The question was which of 14 films that contain silicon reaches an ionisation energy of 5.65 eV within 0.10 eV, and we answered it by calculating one candidate at a time with r2SCAN in the unnamed plane-wave code.

For each candidate the band gap is already known from earlier calculations:

\begin{tabular}{lrrr}
\hline
candidate & crystal structure & film & band gap (eV) \\
\hline
Cd2SiSnP4(100) & I-4 & 11.5 Å & 1.1 \\
CdSiP2(110) & I-42d & 18.0 Å & 1.4 \\
SiO2(100) & rutile & 6.4 Å & 5.6 \\
Rb2SiI5Br(100) & I4mm & 15.8 Å & 0.7 \\
SiGe2Sn(100) & Pmn2\_1 & 10.3 Å, H-capped & 1.2 \\
HfSiO4(110) & I4\_1/amd & 7.0 Å & 4.9 \\
Sc2TiSiO7(010) & Cm & 13.0 Å & 4.3 \\
Cu2SiS3(100) & Cmc2\_1 & 10.8 Å & 1.8 \\
Sr3SiO(100) & Pnma & 10.6 Å & 0.3 \\
Si2N2O(110) & Cmc2\_1 & 9.4 Å & 4.2 \\
Si3Ge(100) & C2 & 6.7 Å, H-capped & 0.9 \\
SiS2(110) & I-42d & 13.6 Å & 2.8 \\
Si3Sn(11-20) & P3m1 & 4.0 Å, H-capped & 3.0 \\
Si3N4(0001) & P6\_3/m & 4.4 Å & 1.7 \\
\hline
\end{tabular}

For films that contain silicon, earlier results show a higher ionisation energy mostly where the band gap is larger, so this trend guides the search.

Starting with Si3N4(0001), we obtain 5.99 eV. This is too high, so we turned to a crystal with a smaller band gap: CdSiP2(110), whose band gap is 1.4 eV, gives 5.69 eV. This lies within the tolerance around the target of 5.65 eV, so this crystal is the one sought, found after two runs.